I search for the pressure at which the minimum direct gap of Zn3P2 (Ia-3) comes to 0.417 eV, accepting a deviation of 0.010 eV. Each run is an r2SCAN calculation in VASP. Only the following settings can be computed: 0, 5, 10, 15 and 20 GPa.

I start at 0 GPa, which gives 0.629 eV.

Starting from the extreme setting gave a value that is too high, so I move inward to 10 GPa. The result is 0.469 eV.

The straight line through the last two runs crosses the target at about 13.2 GPa. I therefore calculate at 15 GPa, the nearest setting, which yields 0.411 eV.

This is within the tolerance, so the search ends here after three runs.